We want to find the biaxial strain in the (0001) plane at which LaCuO2 (R-3m) has a strain normal to the plane of 0.8 %, give or take 0.2 %. The runs use r2SCAN+D3(BJ)-ATM+SOC in the unnamed code. Keep in mind that calculations can be run only at -2.4, -1.2, +1.2 and +2.4 %, so the answer has to be one of these settings.

Our starting point is +2.4 %, which gives -1.8 %.

The result so far is too low, and a crystal that is stretched in a plane usually gets thinner across it. On that basis the search continues with -1.2 %, which returns 0.9 %.

This is within the tolerance, so the search ends here.